For Zn4SeS3 (Amm2), which share of Zn replaced by Cd gives a volume per atom of 22.25 Å³ within 0.30 Å³? Calculations with PBE in the unnamed plane-wave code answer this. We can run at 0, 25, 50, 75 and 100 % and at no other setting.

The first run is at 50 %. It gives 23.79 Å³.

Too high. The direction is not yet known. A probe at 0 % gives 20.98 Å³.

By a straight line through the last two results, the target lies at about 23 %. Closest setting: 25 %. It gives 22.40 Å³.

The target was 22.25 Å³. This result is within the tolerance, so the search stops.